**Search over strain along [010] under uniaxial stress for a target band gap of Al3InN4 (Cm)**

The task is to find the strain along [010] under uniaxial stress at which Al3InN4 (Cm) has a band gap of 2.74 eV, within 0.01 eV. The calculations use r2SCAN in GPAW. Results can be obtained at -1.5, -0.75, 0, +0.75 and +1.5 % only.

The search starts at +1.5 %. The result is 2.83 eV. The first run used a setting at one end of the range. Its value was too high. Only settings on one side remain. The next run uses 0 %. It gives 2.77 eV.

The linear estimate from the last two runs is about -0.75 %. The next run uses the nearest available setting, -0.75 %, and gives 2.74 eV. This lies within the tolerance. The search ends after three runs.